Looking among crystals that contain boron for one with a given density

Here the task is to pick, out of 10 crystals that contain boron, one whose density is 3.3 g/cm³, within 0.3 g/cm³. Each candidate is run separately with MACE-MPA-0 in MACE 0.3.16. The table lists the known mean atomic mass for each candidate.

| candidate | structure | mean atomic mass (u) |
|---|---|---|
| GePbB2O6 | R-3 | 39.7 |
| FeCoMo4B4 | P4/m | 54.2 |
| MnMoB2 | I-4m2 | 43.1 |
| Ni6Si2B | P-62m | 46.6 |
| TaW2B6 | P6/mmm | 68.2 |
| Hf2BC | R-3m | 95.0 |
| B6P5N | P31m | 19.5 |
| Ga2InBAs4 | P3m1 | 70.6 |
| B3BiO6 | C2 | 33.7 |
| AlBN2 | Pmc2_1 | 16.5 |

Going by earlier results for crystals that contain boron, those with a higher mean atomic mass mostly have a higher density. This guides which one to try.

The first candidate is MnMoB2, and its density comes out as 7.7 g/cm³. Since the result is above the target, I picked AlBN2, with a lower mean atomic mass of 16.5 u, and got 3.4 g/cm³. Close enough: this is the crystal that was wanted.